### Finding the pressure that gives HgPbS2 (R3m) a chosen mean nearest-neighbour distance

At which pressure does the mean nearest-neighbour distance of HgPbS2 (R3m) reach 2.762 Å, within 0.002 Å? Calculations with PET-MAD-S 1.6+D3(BJ) in UPET answer this. The choice is limited to 0, 1.5, 3, 4.5 and 6 GPa, since these are the only settings at which runs can be made.

The search starts at 0 GPa, with a result of 2.793 Å. Here the value is too high, and pressure usually brings the atoms closer together. This points to 1.5 GPa as the next setting, which yields 2.788 Å. The value moved toward the target without reaching it. Going further, to 4.5 GPa, gives 2.761 Å. The target, 2.762 Å, is reached within the tolerance, so the search ends. By interpolation between the runs, the setting for exactly 2.762 Å is about 4.39 GPa.